## Dependence of the volume per atom of Na2H3CO4F (P2_1/m) on the biaxial strain in the (010) plane

The question here is which biaxial strain in the (010) plane gives Na2H3CO4F (P2_1/m) a volume per atom of 9.69 Å³, within 0.03 Å³. It is answered by a series of PBEsol calculations in Quantum ESPRESSO. Calculations are available only at the settings -2, -1, 0, +1 and +2 %.

The search begins at 0 %, where the result is 9.82 Å³. At this stage the value was too high. It is known that stretching a crystal usually gives it more volume. The search therefore turned to -1 %, and the result was 9.69 Å³. Since this value is within the tolerance of the target value, no further runs are needed.